For LiMnPO4 (Pnma), which biaxial strain in the (001) plane gives a mean nearest-neighbour distance of 1.7109 Å? A result within 0.0010 Å counts. We find out with PET-OMat-S in UPET. Pick from -2.4, -1.2, 0, +1.2 and +2.4 %. Those are the only settings we can run.

We start at +1.2 %. The result is 1.7281 Å. With the value too high, we look to what we know: stretching a crystal usually moves its atoms apart. This points to 0 %, which gives 1.7221 Å. Using a straight line through the last two runs, we expect the target near −2.2 %. The closest setting is −2.4 %, and it gives 1.7112 Å. This is close enough to the target of 1.7109 Å, and we stop after three runs.